At which thickness of a film with (001) faces does the mean nearest-neighbour distance of MgSiO3 (C2/m) reach 1.660 Å, within 0.001 Å? Calculations with rigid-ion Morse in LAMMPS answer this. Only the settings 5.6, 11.1, 16.7 and 22.2 Å are available for a run, and the search stays within them.

We start at 11.1 Å and obtain 1.675 Å. The value is too high, but one run cannot tell us the direction. So we try 22.2 Å and obtain 1.682 Å. The last step goes the wrong way, so the next run lies on the other side, at 5.6 Å. It gives 1.660 Å. The result falls within the tolerance, which completes the search.

The table lists each of these runs in turn, from first to last.

\begin{tabular}{lr}
\hline
thickness (Å) & mean nearest-neighbour distance (Å) \\
\hline
11.1 & 1.675 \\
22.2 & 1.682 \\
5.6 & 1.660 \\
\hline
\end{tabular}